## Single layers that contain tellurium: selection by electron affinity

This search looks for a crystal among 13 single layers that contain tellurium whose electron affinity comes to 4.81 eV, to within 0.05 eV. Each is calculated in turn with HSE06@PBE in GPAW. All structures were relaxed with PBEsol before these calculations. For each candidate, band gap is already known from earlier calculations:

| candidate | band gap (eV) |
|---|---|
| PbTe | 1.519 |
| SrBi2Te4 | 1.752 |
| Bi6Te6Se2S | 1.413 |
| GaIn2Te3 | 2.249 |
| Bi4Te3S3 | 0.842 |
| BiSb3TeSe5 | 1.016 |
| BiSb3Te4S2 | 1.145 |
| BiSb3Te2Se2S2 | 1.060 |
| In2Te5 | 1.681 |
| ZrTe2 | 0.917 |
| Bi4Sb4Te4Se7S | 1.416 |
| GaIn5Te4Se2 | 2.229 |
| Bi2Te2S | 1.527 |

The choice follows a trend seen before in single layers that contain tellurium. A larger band gap there mostly means a smaller electron affinity.

1. First candidate: Bi4Sb4Te4Se7S. Electron affinity: 4.43 eV.
2. This lies below the target. A crystal with a smaller band gap is tried next: BiSb3Te2Se2S2, at 1.060 eV. The result is 4.30 eV.
3. Against expectation, BiSb3Te2Se2S2 lands further from the target. So band gap is not the only factor. Result too low. Next candidate ZrTe2, band gap 0.917 eV, smaller than before. Result 4.80 eV.

That matches the target of 4.81 eV, so this crystal is the answer. Search closed after three runs.